### Lattice parameter b of Al7CoCu4 (Cmm2) as a function of pressure

At what pressure does the lattice parameter b of Al7CoCu4 (Cmm2) come to 8.19 Å, within 0.01 Å? To answer this, we carried out LDA calculations with CP2K. Only the settings 0, 4, 8 and 16 GPa are accessible in these calculations.

The first run, at 0 GPa, gives 8.27 Å. Our value is too high. We know that pressure usually shortens the lattice parameters, so the next setting to try is 8 GPa, and it yields 8.12 Å.

A straight line through the last two runs reaches the target at about 4.3 GPa. The nearest available setting is 4 GPa, which gives 8.19 Å. This value is close enough to the target of 8.19 Å, and no further runs are needed.